Which of 11 crystals that contain tungsten has a formation energy of -0.2804 eV/atom, within 0.0400 eV/atom? The formation energy is calculated for one candidate at a time, with PET-OMAD-S in UPET. Table of volumes per atom, one per candidate, from earlier calculations:

| candidate | structure | volume per atom (Å³) |
|---|---|---|
| WMo3Si8 | Immm | 13.30 |
| Ti2W3 | I4/mmm | 15.83 |
| WSb2 | Pnnm | 22.58 |
| NbW4 | I4/mmm | 16.04 |
| W3Si4Ge2 | Fmm2 | 13.89 |
| NbW2CN2 | Amm2 | 10.39 |
| TiW6 | Fmmm | 15.70 |
| PdWSi | Cm | 14.29 |
| TaW4Si9Ge | I4mm | 13.72 |
| Ta3WN4 | P-3m1 | 10.47 |
| HfWN2 | C2/m | 10.82 |

Earlier results for crystals that contain tungsten show a trend. Those with a larger volume per atom mostly have a higher formation energy. This guides the choice of the next candidate. The first candidate is WMo3Si8. Its formation energy comes out as -0.5614 eV/atom. That is too low. Next comes a crystal with a larger volume per atom: TiW6, at 15.70 Å³. It gives -0.0122 eV/atom. Linear estimate from the last two results: volume per atom of about 14.53 Å³. Nearest remaining candidate: PdWSi, 14.29 Å³. Result: -0.1903 eV/atom. A straight line through the last two results puts the target at a volume per atom of about 13.58 Å³. TaW4Si9Ge comes nearest among those left, at 13.72 Å³. It gives -0.4100 eV/atom. The result is below the target. W3Si4Ge2 has a larger volume per atom (13.89 Å³) and is tried next. It gives -0.2861 eV/atom. This is the crystal that was looked for. The search ends here.